Which of these 14 crystals of space group Imm2 comes to a maximum zone-centre phonon frequency without LO shift of 209.0 cm⁻¹, within 20.0 cm⁻¹? Each is calculated in turn with SevenNet-l3i5 using SevenNet.

Earlier calculations give the bulk modulus of each candidate:

| candidate | bulk modulus (GPa) |
|---|---|
| Zn3CdHgSe5 | 50 |
| Pd3Rh5W | 239 |
| CoCu3Pt3 | 205 |
| CdHg4Se5 | 44 |
| HfSiGeSnO8 | 218 |
| MgZn2Cd2Te5 | 38 |
| YSc2In2N5 | 168 |
| Al2Ga2InAs5 | 59 |
| Ti4Al7Co | 121 |
| TaNbP2 | 203 |
| TiTaNbC3 | 299 |
| TiNbVN3 | 319 |
| Nb2AsP | 175 |
| Zn5TeSe2S2 | 59 |

Earlier results for crystals of space group Imm2 show that those with a higher bulk modulus mostly have a higher maximum zone-centre phonon frequency without LO shift. This guides the choice among the candidates. First comes TaNbP2, whose maximum zone-centre phonon frequency without LO shift is 326.5 cm⁻¹. The result is above the target. We turn to Ti4Al7Co, whose bulk modulus is lower at 121 GPa, and obtain 372.4 cm⁻¹. Contrary to the expectation from its bulk modulus, Ti4Al7Co is further from the target. We continue with this in mind. To lower the result, we choose CdHg4Se5, whose bulk modulus of 44 GPa is lower. The calculation gives 171.9 cm⁻¹. To raise the result, we choose Al2Ga2InAs5, whose bulk modulus of 59 GPa is higher. The calculation gives 341.8 cm⁻¹. The last value is too high. A lower bulk modulus points to Zn3CdHgSe5, at 50 GPa, which gives 203.5 cm⁻¹. Its value matches the target of 209.0 cm⁻¹ within the tolerance, so this is the crystal the search looked for.